We determine, with CHGNet 0.3.0 calculations in the chgnet package, the biaxial strain in the (100) plane that brings the in-plane stress of BaSrTi2O6 (P4/mmm) to 3.476 GPa within 0.700 GPa. The available settings are limited to -2.4, -1.2, +1.2 and +2.4 %.

The first run, at −2.4 %, gives −7.636 GPa. So far the value is too low. The next setting, −1.2 %, is chosen on the side indicated by the fact that more stretching needs more tensile stress, and it gives −3.529 GPa. From a linear estimate through the last two points, the target lies at about +0.8 %. The run at the nearest available setting, +1.2 %, gives 3.170 GPa. The result lies within the tolerance, so the search stops here.